This search covers 11 crystals that contain gallium. The target elastic constant C33 is 72.31 GPa, within 9.00 GPa. Candidates are calculated one after the other with MACE-MPA-0 in MACE. Earlier calculations give the mean nearest-neighbour distance of each candidate. The table lists them.

```
candidate,structure,mean nearest-neighbour distance (Å)
MnGaFe,P6_3/mmc,2.4526
La2TiGaO6,P4/mmm,2.1180
GaAuGeTe4,I-4,2.6755
AlGaSe3,R3c,2.5161
GdGaGe,P-6m2,2.6901
EuAl2GaAs,P3m1,2.6690
AlGa3Ag4O8,P-3m1,2.0369
GaIn2N3,P3m1,2.0799
Y2GaInS6,P-6m2,2.5394
AlGa4As5,R3m,2.4807
YGa4InN6,P3m1,2.0010
```

Guide for the search: in earlier results for crystals that contain gallium, the elastic constant C33 is mostly lower where the mean nearest-neighbour distance is larger. The first candidate, AlGa4As5, gives 129.85 GPa. The last result is too high, so the search moves to a larger mean nearest-neighbour distance. EuAl2GaAs (2.6690 Å) gives 60.05 GPa. Below the target. Next candidate: Y2GaInS6, with a smaller mean nearest-neighbour distance of 2.5394 Å. Result: 87.37 GPa. Result: no match found. The target was 72.31 GPa. The search rule and the completed runs place the expected mean nearest-neighbour distance between 2.5394 Å and 2.6690 Å. None of the remaining candidates falls in that interval. Closest value: 60.05 GPa, for EuAl2GaAs.